The target is a Fermi velocity of 4.233 ×10⁵ m/s for MnMo (Cmmm), to within 0.004 ×10⁵ m/s. The setting varied is strain along [100] under uniaxial stress, and each run uses PBEsol in VASP 6.6.1. Calculations are available only at the following settings: -1, -0.5, 0, +0.5 and +1 %.

The search begins at -0.5 %, with a result of 4.215 ×10⁵ m/s.

Too low, and with only one point the trend is unknown. A run at +0.5 % gives 4.255 ×10⁵ m/s.

A straight line through the last two runs reaches the target at about -0.05 %. The nearest available setting is 0 %, which gives 4.233 ×10⁵ m/s.

Here the result is close enough to 4.233 ×10⁵ m/s to fall within the tolerance, which ends the search.